Runs with PBEsol in SIESTA 5.4.2 are to find the share of Ge replaced by Si at which the net spin moment per atom of ZrFe6Ge6 (P6/mmm) is 0.565 μB, within 0.007 μB. Settings other than 0, 16.7, 50, 83.3 and 100 % cannot be run.

The first setting, 0 %, gives 0.705 μB. With the first run at an end of the range and its value too high, only one direction is left. Running 16.7 % gives 0.645 μB. A straight line through the last two runs reaches the target near 39 %. The nearest available setting is 50 %, which gives 0.597 μB. The last two points, joined by a straight line, give about 72 %. Closest available is 83.3 %, giving 0.583 μB. Still short of the target. Continuing to 100 % gives 0.566 μB. The target of 0.565 μB is met within tolerance, so the search stops here.